## Finding the biaxial strain in the (0001) plane that gives SiO2 (P3_121) the required density

The question is at which biaxial strain in the (0001) plane the density of SiO2 (P3_121) reaches 2.54 g/cm³, within 0.01 g/cm³. We answer it with PBEsol calculations in the unnamed plane-wave code. Keep in mind that the calculations are available at 0, +1.2, +2.4 and +3.6 % and at no other settings.

Starting at +2.4 %, we obtain 2.48 g/cm³. The current value is too low, and stretching a crystal usually lowers its density. This points to 0 % as the next setting. The run gives 2.59 g/cm³.

From a linear estimate through the last two points, the target should be reached at roughly +1.1 %. Running at the nearest setting, +1.2 %, gives 2.54 g/cm³. This is acceptably close to the target of 2.54 g/cm³, so the search is complete.